At what pressure does the minimum direct gap of Sc2AlInN4 (Imma) reach 0.95 eV, within 0.01 eV? Calculations with PBE in FLEUR answer this. Before these calculations, the crystal structures had been relaxed with another method, PBEsol. Each run must use one of the listed settings. These are 0, 3, 6 and 9 GPa.

Run one is at 0 GPa. It yields 1.02 eV. The first run used the setting at one end of the range. Its result was too high. Only settings on one side remain, so 6 GPa comes next. It gives 0.95 eV. It meets the tolerance. In total the search took two runs.